A density of states near the Fermi level of 0.26 states/eV per atom, with a tolerance of 0.04 states/eV per atom, is to be found among 8 films with (101) faces that contain silver. Each candidate is calculated separately with PBEsol in the unnamed code. For each candidate, mean nearest-neighbour distance is already known from earlier calculations and is listed here:

```
candidate     crystal structure                    film  mean nearest-neighbour distance (Å)
AgAu(101)                P4/mmm                  11.7 Å                               2.8538
Th4AgHg(101)                  –  9 Å, Hg at the surface                               3.0684
Th4CuAg(101)                  –  9 Å, Ag at the surface                               2.9433
Zr4AgAu(101)             P4/mmm                  12.5 Å                               2.9419
Th4ZnAg(101)                  –  9 Å, Zn at the surface                               3.0126
Th4AgAu(101)                  –  9 Å, Au at the surface                               3.0259
Th2Ag(101)                    –  9 Å, Ag at the surface                               3.0379
Cu2Ag3(101)              P4/nmm                   5.6 Å                               2.6079
```

Earlier results for films with (101) faces that contain silver indicate that those with a larger mean nearest-neighbour distance mostly have a higher density of states near the Fermi level, and the choice was guided by this.

A first calculation for Th4CuAg(101) yields 1.34 states/eV per atom. Too high a value is obtained, so the search moves to a smaller mean nearest-neighbour distance. Cu2Ag3(101), at 2.6079 Å, gives 0.29 states/eV per atom. With the target of 0.26 states/eV per atom matched within tolerance, the search ends at this crystal after two runs.